**A search over share of Mg replaced by Ca for the wanted mean nearest-neighbour distance of MgHgO2 (R-3m)**

Which share of Mg replaced by Ca brings the mean nearest-neighbour distance of MgHgO2 (R-3m) to 2.0883 Å? We accept anything within 0.0030 Å. To find out, we run MACE-MPA-0+D3(BJ) in MACE. Nothing between the listed points is computed. The available settings are 0, 33.3, 66.7 and 100 %.

Start with 33.3 %. The value comes out at 2.0487 Å. That is too low. One run does not tell us which way to go, so we try 0 %. It gives 2.0270 Å. Draw a straight line through the last two runs. It hits the target at about 94 %. The nearest setting we can use is 100 %, and it gives 2.0878 Å. This is close enough to 2.0883 Å. We are done, after three runs.

Every run described above is in the next table. The rows follow the order of the runs.

| share replaced (%) | mean nearest-neighbour distance (Å) |
|---|---|
| 33.3 | 2.0487 |
| 0 | 2.0270 |
| 100 | 2.0878 |